The aim here is to find the strain along [100] under uniaxial stress at which the uniaxial stress of Cu3AuGe4 (P2/m) comes to −2.2 GPa, within 0.5 GPa. Each step is a PBEsol calculation run in GPAW. Since calculations could be done at -3, -1.5, +1.5 and +3 % only, the question must be answered among these values.

We begin at +1.5 % and obtain 2.2 GPa. −1.5 % is the next choice: the value is too high, and more stretching needs more tensile stress. It yields −2.5 GPa. We have thus reached −2.2 GPa within the tolerance, and the search finishes here. If we interpolate between the runs, we find that precisely −2.2 GPa corresponds to about −1.31 %.